Which of 10 crystals with the wurtzite structure has an elastic constant C11 of 46.23 GPa, within 10.00 GPa? To find out, we run SevenNet-l3i5 calculations in SevenNet 0.13.0, one candidate per run. From earlier calculations we already know the mean nearest-neighbour distance of each candidate:

| candidate | mean nearest-neighbour distance (Å) |
|---|---|
| MgTe | 2.8181 |
| ZnTe | 2.6795 |
| GaN | 1.9659 |
| CuBr | 2.4638 |
| InAs | 2.6741 |
| CdSe | 2.6882 |
| InN | 2.1851 |
| BN | 1.5669 |
| HgS | 2.5997 |
| MoN | 1.9910 |

We can lean on earlier results here. For crystals with the wurtzite structure, a larger mean nearest-neighbour distance mostly comes with a lower elastic constant C11.

The first candidate is ZnTe, and it gives 69.31 GPa. The result exceeds the target, and the search turns to a larger mean nearest-neighbour distance. The choice is CdSe, at 2.6882 Å, which yields 62.81 GPa. The value is too high. A crystal with a larger mean nearest-neighbour distance is taken next, MgTe (2.8181 Å), and gives 45.98 GPa. So this is the crystal we were looking for.